# Search among crystals of space group I4mm for a wanted transverse speed of sound

One candidate at a time, the transverse speed of sound is calculated with PET-OMat-S in UPET 0.3.1 until one of 9 crystals of space group I4mm gives 1.744 km/s within 0.100 km/s. Candidates with their known mean atomic mass:

| candidate | mean atomic mass (u) |
|---|---|
| HfTiSnN3 | 65 |
| TaNbWC3 | 82 |
| Sr4H4BrCl3 | 45 |
| Ti2NbCN2 | 38 |
| Cu2AuPdSn2 | 111 |
| Hf2NbCN2 | 82 |
| TiCu2AgW | 93 |
| Zr2NbCN2 | 53 |
| LuVHg | 142 |

The choice of candidate relies on earlier results for crystals of space group I4mm, in which a higher mean atomic mass mostly came with a lower transverse speed of sound.

The first candidate, Zr2NbCN2, gives 4.471 km/s. A higher mean atomic mass should lower the result. Candidate Cu2AuPdSn2 (111 u) gives 1.534 km/s. Being below the target, this result points to a crystal with a lower mean atomic mass. TaNbWC3, whose mean atomic mass is 82 u, gives 3.700 km/s. Since the value is above the target, TiCu2AgW follows, with its higher mean atomic mass of 93 u. It gives 2.089 km/s. No crystal found. The results and the search rule place the mean atomic mass of the wanted crystal between 93 u and 111 u. None of the remaining untried candidates lies in that interval. Nearest value: 1.534 km/s, for Cu2AuPdSn2.